### Screening crystals that contain molybdenum for a given formation energy

We search 12 crystals that contain molybdenum for a formation energy of 0.40 eV/atom, within 0.04 eV/atom, calculating one candidate at a time with PET-OMAD-S in UPET. Earlier calculations give the mean nearest-neighbour distance of each candidate:

```
candidate,structure,mean nearest-neighbour distance (Å)
NbW2Mo2Si10,Fmmm,2.61
Ru6WMo,P-6m2,2.67
WMo,P2_1/m,2.71
WMo2,Fmmm,2.71
HfMoN,P3m1,2.15
Ta2WMoSi8,Cmm2,2.62
W2Mo,Fmmm,2.72
TaWMoN3,P3m1,2.17
AgMo3,Cu3Au type,2.79
TiMo2,I4/mmm,2.68
TiMoN,R3m,2.07
Ti2RuMoN2,Imm2,2.06
```

Within crystals that contain molybdenum, earlier results link a larger mean nearest-neighbour distance to a higher formation energy in most cases. This points the search to the next candidate.

We begin with TiMoN. Its formation energy comes out as −0.95 eV/atom. To raise the result, we choose AgMo3, whose mean nearest-neighbour distance of 2.79 Å is larger. The calculation gives 0.42 eV/atom. Its value matches the target of 0.40 eV/atom within the tolerance, so this is the crystal the search looked for.